**Finding the strain along the line at right angles to a shortest lattice vector under uniaxial stress that gives W2MoSe3S3 (single layer) a set mean nearest-neighbour distance**

Using PET-MAD-S 1.6 in UPET 0.3.1, we searched for the strain along the line at right angles to a shortest lattice vector under uniaxial stress giving a mean nearest-neighbour distance of 2.4517 Å for W2MoSe3S3 (single layer), to within 0.0006 Å. Only the settings -1.2, 0, +1.2 and +2.4 % were accessible to the calculations.

We started at 0 %, which gave 2.4449 Å. So far the value had been too low. As stretching a crystal usually moves its atoms apart, the search continued at +2.4 %, where the result was 2.4513 Å. This met the target of 2.4517 Å within the tolerance after two runs in total.